## Solution: tuning the lattice parameter c of Li (bcc) through the share of Li replaced by Na

I search for the share of Li replaced by Na at which the lattice parameter c of Li (bcc) comes to 3.601 Å, accepting a deviation of 0.030 Å. Each run is a PBEsol calculation in VASP. For the calculations, I am limited to 0, 16.7, 66.7, 83.3 and 100 %.

I start at 66.7 %, which gives 3.432 Å.

The result falls short of the target. I do not yet know the direction, so I try 16.7 % next, giving 3.113 Å.

A linear estimate from the last two runs puts the target at about 93 %. I use the nearest setting, 100 %, and obtain 3.608 Å.

I am now within the tolerance of the target and stop after three runs.